Finding a crystal with a chosen band gap among crystals of space group Imm2

Among 13 crystals of space group Imm2, we want one whose band gap comes to 6.1 eV, within 0.1 eV. The calculations use G0W0@PBE in VASP, one candidate at a time. Before these calculations, the crystal structures had been relaxed with a different method, PBE. For every candidate, the mean atomic mass is known in advance:

```
candidate  mean atomic mass (u)
YScAl2O6                  28.38
Ga2SeS2                   56.51
AlGaInP3                  50.74
MgPb2SeS2                 96.97
Al2BAs2P                  40.93
Ga2InAs2P                 72.51
AlGaInAs3                 72.72
Al2InN3                   35.13
Ga3As2P                   65.00
In2Se3                    93.31
AlGaInN3                  42.26
AlGa2P2N                  40.40
MgZnCdO3                  41.68
```

We can use a trend seen in earlier results for crystals of space group Imm2. Those with a higher mean atomic mass mostly have a smaller band gap, which tells us where to look. For Al2InN3, the first one we try, the band gap is 2.8 eV. Since the result is too low, the next candidate should have a lower mean atomic mass. We take YScAl2O6 (28.38 u) and get 6.1 eV. So this is the crystal we were looking for, and the search stops here after two runs.